We determine, with PBE calculations in the unnamed code, the shear strain between [11-20] and [0001] that brings the minimum optical phonon frequency of BaSi2 (CdI2 type) to 121.56 cm⁻¹ within 1.00 cm⁻¹. Calculations are available only at 0, +1.5, +3 and +4.5 %.

The first run, at +4.5 %, gives 118.23 cm⁻¹. The first run sat at the limit of the available settings and fell short of the target. The next run, with +1.5 %, gives 130.63 cm⁻¹. A straight line through the two latest runs meets the target at roughly +3.7 %. The next run is therefore at +3 %, the nearest available setting, giving 124.91 cm⁻¹. None of the available settings gives a result within the tolerance. The target 121.56 cm⁻¹ lies between the results of the neighbours +3 % and +4.5 %. The closer one is +4.5 %, at 118.23 cm⁻¹. A linear estimate places the target at about +3.8 %.